The volume per atom of Ti (hcp) depends on the pressure. Using PBE in the unnamed code, we search for the setting that brings it to 13.22 Å³, within 0.30 Å³. The setup permits calculations at -2, -1, 0, 3, 7, 15, 30, 50, 75 and 100 GPa, and no other values can be chosen.

At 0 GPa, the calculation yields 17.41 Å³.

Because the current value is too high and pressure lowers the volume per atom, the setting is moved accordingly. The run at 3 GPa gives 16.95 Å³.

The last two runs suggest, by a linear estimate, a setting of about 27.3 GPa. The closest one available is 30 GPa, and it yields 14.35 Å³.

A linear estimate from the last two runs places the target near 41.7 GPa. We therefore run at 50 GPa, the closest setting available, and obtain 13.16 Å³.

The result falls within the tolerance, and the search stops after four runs.